The task is to find, among 9 crystals with the fluorite structure, a crystal with an effective hole mass of 0.957 mₑ, to within 0.060 mₑ, calculating one candidate at a time with PBE in Quantum ESPRESSO 7.5. The earlier calculations give us the band gap of every candidate, as the table shows:

\begin{tabular}{lr}
\hline
candidate & band gap (eV) \\
\hline
CaF2 & 7.14 \\
SrCl2 & 5.24 \\
SrH2 & 0.90 \\
CaCl2 & 4.88 \\
BaCl2 & 5.49 \\
ZrO2 & 3.32 \\
PbCl2 & 3.42 \\
SrI2 & 3.18 \\
MgF2 & 6.17 \\
\hline
\end{tabular}

So, going by earlier results for crystals with the fluorite structure, a larger band gap mostly means a larger effective hole mass, and that is how the candidate is chosen. The first candidate is SrH2, with an effective hole mass of 0.355 mₑ. The value is too low. The next choice is therefore SrI2, which has a larger band gap of 3.18 eV, and its result is 0.637 mₑ. The linear estimate from the last two results is a band gap of about 5.77 eV. Of those left, BaCl2 is nearest, with 5.49 eV, and it comes out at 1.266 mₑ. A straight line through the last two results puts the target at a band gap of about 4.36 eV. Among the candidates left, CaCl2 comes nearest with 4.88 eV, and it gives 0.983 mₑ. That settles it: this crystal is the one we were looking for.